### Finding the pressure that gives SiO2 (P6_222) a chosen band gap

At which pressure does the band gap of SiO2 (P6_222) reach 5.494 eV, to within 0.020 eV? Calculations with PBE in Quantum ESPRESSO are used to find out. A run may be requested at 0, 2, 4 and 6 GPa, but not at any other setting.

The search starts at 0 GPa. The result there is 5.462 eV. With the first run already at an end of the range and its value too low, there was just one direction left to go. Moving that way to 2 GPa gave 5.539 eV. The target of 5.494 eV lies between the results for 0 GPa and 2 GPa, which are neighbouring settings, yet neither result falls within the tolerance. The closer of the two is 0 GPa, with 5.462 eV. A straight line between the two results reaches the target at about 0.8 GPa.